At which strain along [001] under uniaxial stress does the density of MnIrSb (half-Heusler) come to 11.12 g/cm³, within 0.01 g/cm³? Calculations with PBEsol in VASP answer this. You may choose from -2.4, -1.2, 0, +1.2 and +2.4 %, and no other settings are possible.

The search begins at −1.2 %, which gives 11.21 g/cm³. So far the result is too high, and it is known that stretching a crystal usually lowers its density. The search therefore continues with +1.2 % and obtains 11.15 g/cm³.

From a linear estimate based on the last two runs, the target lies near +2.4 %. The closest setting we can use is +2.4 %, giving 11.12 g/cm³. This result lies within the tolerance, and the search ends here.

Below, each run appears in the order it was made.

| strain (%) | density (g/cm³) |
|---|---|
| −1.2 | 11.21 |
| 1.2 | 11.15 |
| 2.4 | 11.12 |